Searching among crystals that contain silicon for a crystal with a chosen mean nearest-neighbour distance

Which of 12 crystals that contain silicon has a mean nearest-neighbour distance of 2.028 Å, to within 0.030 Å? The mean nearest-neighbour distance is calculated for one candidate after another with PET-OMAD-S in UPET.

Each candidate comes with a known mean atomic mass, listed here.

```
candidate      structure  mean atomic mass (u)
SiC                 Amm2                    20
Zn2Si       antifluorite                    53
SiGe9              I-4m2                    68
ZnSiSbAs      I2_12_12_1                    73
Ni3PdSi3Ge            Pm                    55
Si2GeC               R3m                    35
TaW2Si3Ge3            Cm                    95
PdPtSiGe          Pmc2_1                   101
BaSiN2              Cmce                    48
TaSiC2              Pmm2                    58
SiGe              P6_3mc                    50
SiGe7              P-43m                    67
```

Earlier results for crystals that contain silicon show that those with a higher mean atomic mass mostly have a larger mean nearest-neighbour distance. This guides the choice among the candidates.

1. The first candidate is SiGe9, with a mean nearest-neighbour distance of 2.439 Å.
2. Since the result is above the target, BaSiN2 is chosen next for its lower mean atomic mass of 48 u. Its result is 2.000 Å.

That matches 2.028 Å closely enough, so the search stops after two runs.